The aim was a transverse strain of 0.074 % for FeSbO3 (R3m), to within 0.020 %, by adjusting the strain along [0001] under uniaxial stress. The calculations used PBE in VASP. It should be said that the calculations are restricted to -1.5, -0.75, +0.75 and +1.5 %.

At +1.5 %, the calculation gives −0.143 %. Because a crystal that is stretched in one direction usually shrinks across it, and the current value is too low, the appropriate next step is +0.75 %. The run there gives −0.077 %.

Drawing a straight line through the two most recent points puts the target near −0.97 %, so the next run is at −0.75 %, the closest setting available, and it yields 0.076 %. With the result inside the tolerance, the search stops at this point.

The table that follows lists each of the runs described above, in the order in which they were carried out.

| strain (%) | transverse strain (%) |
|---|---|
| 1.5 | −0.143 |
| 0.75 | −0.077 |
| −0.75 | 0.076 |